**Finding a crystal with a set effective electron mass among crystals of four elements**

Among 9 crystals of four elements, one with an effective electron mass of 0.21 mₑ is sought. The tolerance is 0.02 mₑ. Calculations use PBE+D3(BJ) in VASP 6.6.1 and cover one candidate per run. The geometries come from a prior relaxation with PBEsol.

Earlier calculations give the minimum direct gap for every candidate. The table lists them.

\begin{tabular}{lr}
\hline
candidate & minimum direct gap (eV) \\
\hline
CsRbPb2Br6 (P4/mmm) & 1.515 \\
AlIn2Sb2P (Cm) & 0.348 \\
CsRbPb2Cl6 (P4/mmm) & 1.948 \\
CsRbPb2F6 (P4/mmm) & 2.788 \\
KCuH2O2 (Pm) & 0.820 \\
BaSn2PbO6 (Amm2) & 1.825 \\
KLaSn2O6 (P4/mmm) & 2.046 \\
CsRbPb2I6 (P4/mmm) & 1.226 \\
ZnCdTeSe (Pmm2) & 0.671 \\
\hline
\end{tabular}

Guide for the search: earlier results for crystals of four elements. In these, the effective electron mass is mostly larger where the minimum direct gap is larger. The first calculation is for CsRbPb2Cl6. The result is 0.26 mₑ. The value lies above the target. So the next candidate should have a smaller minimum direct gap. BaSn2PbO6 is chosen, at 1.825 eV. Its result is 0.24 mₑ. The last result is too high. A crystal with a smaller minimum direct gap is next. This is CsRbPb2Br6, with a minimum direct gap of 1.515 eV. It gives 0.20 mₑ. Its value meets the target of 0.21 mₑ within the tolerance. The search stops with this crystal.